## Search among crystals of four elements for a given effective hole mass

Goal: among 10 crystals of four elements, find one with an effective hole mass of 3.03 mₑ within 0.05 mₑ. The effective hole mass is computed with LDA in SIESTA for one candidate after another. Structural relaxation was done separately, with PBE+D3(BJ), before the calculations reported here.

The table below lists the band gap of each candidate from earlier calculations.

```
candidate,band gap (eV)
Ga2In2Se3S (P3m1),0.420
TaGaAs2Br2 (Pm),0.315
ZrHfSnS6 (P3m1),0.615
CaMg2HgO4 (R3m),1.382
Sb4Se3SI4 (Pm),1.182
W2MoSe3S3 (Cm),0.814
Al4TeSe2S (P3m1),0.532
Si2GePb3Cl18 (R32),2.062
WMo2SeS5 (P3m1),0.691
Ga2In2Se3S (Cm),0.417
```

I picked the candidate using earlier results for crystals of four elements, where the effective hole mass is mostly larger when the band gap is larger.

The first candidate is ZrHfSnS6, with an effective hole mass of 0.65 mₑ.

The value lies below the target, which points to a larger band gap. The next candidate is CaMg2HgO4, with 1.382 eV, and it yields 1.32 mₑ.

Since the result is below the target, I picked a crystal with a larger band gap: Si2GePb3Cl18, at 2.062 eV. It gives 3.00 mₑ.

This crystal meets the criterion, so I stopped after three runs.